### Selection from crystals that contain lithium by minimum direct gap

Which of 12 crystals that contain lithium has a minimum direct gap of 5.2 eV, within 0.2 eV? Candidates are calculated one after another with WC in Elk 10.4.9. Prior to these calculations, the structures had been relaxed with PBEsol. The mean atomic mass, already known for each candidate, is listed below.

```
candidate	structure	mean atomic mass (u)
Li3OF	Pm-3m	11.2
Li2CuSb	F-43m	49.8
Li2S	antifluorite	15.3
LiGaO2	R-3m	27.2
Na2Li2TeO	R-3m	33.9
CsLiSnN2	P-4m2	57.3
LiMgAs	half-Heusler	35.4
LiI	rock salt	66.9
BaLiSb	P-6m2	88.7
Na2Li2SeO	R-3m	25.8
LiH	P6_3/mmc	4.0
BaLiBi	P-6m2	117.8
```

The choice is guided by a trend seen in earlier results for crystals that contain lithium: as the mean atomic mass rises, the minimum direct gap mostly falls.

A minimum direct gap of 4.2 eV is obtained for LiGaO2, the first candidate. This is too low, so a crystal with a lower mean atomic mass is taken next: Li3OF, with 11.2 u. It gives 5.5 eV. A straight line through the last two points meets the target at a mean atomic mass of about 14.9 u. The nearest remaining crystal is Li2S (15.3 u), which gives 4.2 eV. The search is recorded as unsuccessful after three runs. The mean atomic mass of the wanted crystal should lie between 11.2 u and 15.3 u, as inferred from the results and the rule that guided the search. Among the untried candidates, none has a mean atomic mass in that range. Of the computed crystals, Li3OF came closest, at 5.5 eV.